# Searching among crystals of space group P321 that contain oxygen for a chosen band gap

The question here is which of 9 crystals of space group P321 that contain oxygen has a band gap of 5.69 eV, to within 0.10 eV. I calculated the band gap of the candidates one after another with PBE, using VASP.

The mean nearest-neighbour distance of every candidate is known from earlier calculations and is given in the following table.

| candidate | mean nearest-neighbour distance (Å) |
|---|---|
| SiGeO4 | 1.674 |
| SiCO4 | 1.484 |
| Ba3Zn3As2TeO14 | 1.938 |
| TiSiO4 | 1.705 |
| Hg3WPb3Sb2O14 | 2.021 |
| ZrSiO4 | 1.765 |
| ZrTiO2 | 2.112 |
| Zn3WPb3Sb2O14 | 1.985 |
| Ba3Zn3P2TeO14 | 1.862 |

The choice of candidates was guided by earlier results for crystals of space group P321 that contain oxygen, in which a larger mean nearest-neighbour distance was mostly accompanied by a smaller band gap. My first calculation was for ZrSiO4, giving 4.66 eV. The value falls short of the target. I therefore chose a candidate with a smaller mean nearest-neighbour distance, namely SiGeO4 (1.674 Å), and obtained 3.66 eV. For SiGeO4 the value moved away from the target rather than toward it. The mean nearest-neighbour distance therefore does not account for everything, but I kept using it as a guide. Since the result is below the target, the next candidate was SiCO4, with a smaller mean nearest-neighbour distance of 1.484 Å. This gave 5.63 eV. With this result inside the tolerance, I identified this crystal as the one sought.